Using PBEsol in GPAW, we searched for the pressure that brings the Drude plasma energy of AuSn (NiAs type) to 7.532 eV, with a tolerance of 0.008 eV. The set of settings we were able to run comprises 0, 2, 4 and 6 GPa and nothing else.

The search opened with a run at 0 GPa, which gave 7.419 eV. Since the first result was too low and had come from a setting at the edge of the range, every remaining candidate lay on a single side of it. The search moved to 4 GPa, and this run gave 7.527 eV. This lies within the tolerance, so the search ended here after two runs.